To locate the pressure at which NaCl (rock salt) attains a minimum direct gap of 6.71 eV within 0.03 eV, we performed HSE06@PBE calculations in GPAW at several settings. All calculations start from crystal structures that had been relaxed beforehand with r2SCAN. Only the settings 0, 1, 2, 3 and 4 GPa are admissible in the runs, which means that the search proceeds over these values alone.

A first calculation at 0 GPa gives a value of 6.51 eV. With the first run placed at the outermost setting and its result below the target, every remaining candidate lies on one side. The next step is 2 GPa, and it gives 6.79 eV. Fitting a straight line to the last two results suggests a setting of about 1.4 GPa. The run at 1 GPa, which is closest to this estimate, gives 6.66 eV. Since 1 GPa and 2 GPa are adjacent settings whose results bracket the target of 6.71 eV, and neither result falls within the tolerance, the search closes without success. The best available choice is 1 GPa, at 6.66 eV, and the straight line joining the two results meets the target at about 1.4 GPa.